We searched 13 crystals that contain sulfur for a minimum direct gap of 1.709 eV within 0.080 eV, calculating one candidate at a time with LAK in VASP. All crystal structures had been relaxed with PBEsol before these calculations. The known mean atomic mass of each candidate:

```
candidate,mean atomic mass (u)
ScZn2S3F (P-6m2),42
Sr6CSN2 (P4/mmm),60
Ca5S4O (I4/mmm),34
Pb3Se2S (P-3m1),135
Pb2SeS (P4/mmm),131
CaMgSO (R3m),28
Zr3HfS8 (P-4m2),59
Cd2SeS (Pmc2_1),84
LiLu4ScS8 (F-43m),72
Mg2ZnCdS4 (R-3m),44
PtS (P4_2/mmc),114
ScZn2CuS4 (I-42m),46
MgCd2S3 (Immm),58
```

The choice is guided by earlier results for crystals that contain sulfur: where the mean atomic mass is higher, the minimum direct gap is mostly smaller. Starting with Zr3HfS8, the minimum direct gap comes out as 1.383 eV. Below the target, hence ScZn2CuS4 next, whose mean atomic mass of 46 u is lower. Result: 2.371 eV. A straight line through the last two results puts the target at a mean atomic mass of about 55 u. Closest among those left is MgCd2S3 (58 u), which gives 1.657 eV. This lies close enough to the target of 1.709 eV, which makes this crystal the answer.